# Ti4WC5 (R-3m): biaxial strain in the (0001) plane required for a target density

At what biaxial strain in the (0001) plane does the density of Ti4WC5 (R-3m) come to 7.27 g/cm³, within 0.01 g/cm³? This is settled by calculations with PET-OMat-S in UPET. Runs could be performed at -2.25, -1.5, -0.75 and 0 % and at no other settings.

A first calculation at 0 % gives 7.06 g/cm³. It is known that stretching a crystal usually lowers its density. As the current value is too low, the next run uses -0.75 % and gives 7.13 g/cm³. Drawn through the last two runs, a straight line meets the target at about -2.25 %. The next run is at -2.25 %, the nearest setting, and gives 7.28 g/cm³. This is close enough to the target, and three runs suffice.

The following table gives all runs in the order of their execution.

```
strain (%)  density (g/cm³)
0                      7.06
-0.75                  7.13
-2.25                  7.28
```